Tuning the band gap of ZnCdGe4O10 (Amm2) by biaxial strain in the (001) plane

Goal: find the biaxial strain in the (001) plane that brings the band gap of ZnCdGe4O10 (Amm2) to 1.05 eV within 0.01 eV, using LDA calculations in VASP. Before these calculations, all structures had been relaxed with PBEsol. I can run the calculation at -2.4, -1.6, -0.8 and 0 % and at no other setting.

A first calculation at 0 % yields 0.99 eV.
I began at one end of the available settings. The value was too low, so the only settings left to try were on one side, and I continued with -0.8 %. It gave 1.05 eV.
That meets the target within tolerance. I ended the search after two runs.